A search through crystals that contain magnesium for a given transverse speed of sound

The task is to pick out, among 10 crystals that contain magnesium, one with a transverse speed of sound of 5.200 km/s, within 0.100 km/s. Each candidate is calculated in turn with MACE-MPA-0 in MACE. Previous calculations supply the starting point here, namely the mean nearest-neighbour distance of each candidate:

| candidate | mean nearest-neighbour distance (Å) |
|---|---|
| Na4MgZnSi2O8 (P1) | 1.860 |
| MgZnHg2Te4 (Pmm2) | 2.800 |
| MgCd4Te4S (Cm) | 2.740 |
| MgZn2HgO4 (Pm) | 2.032 |
| MgTa2O6 (C2/m) | 1.905 |
| MgZrAl2O6 (P4/mmm) | 1.969 |
| MgSiO3 (R32) | 1.854 |
| MgZn2Se3 (Imm2) | 2.508 |
| MgHgC2O6 (R-3) | 1.490 |
| MgZn8CdO10 (P3m1) | 2.011 |

In earlier calculations on crystals that contain magnesium, a larger mean nearest-neighbour distance has mostly been accompanied by a lower transverse speed of sound, which gives the search a sensible direction. The search starts with MgSiO3, which gives 5.599 km/s. That is too high, so the next candidate should have a larger mean nearest-neighbour distance: MgZrAl2O6, with 1.969 Å. It gives 5.207 km/s. The result sits close enough to the target to settle the matter, and the search ends with this crystal after two runs.